The task is to find the pressure at which the density of CrW3O12 (Cm) reaches 6.415 g/cm³, within 0.030 g/cm³. We answer this with PBEsol calculations in VASP 6.6.1. The workflow can run calculations only at 0, 5, 10, 15 and 20 GPa.

A first run at 0 GPa yields 6.061 g/cm³.
The current value is too low. Since pressure raises the density, the next setting has to lie on the side that corrects this, which is 10 GPa. It gives 6.410 g/cm³.
The result is within the tolerance, which ends the search.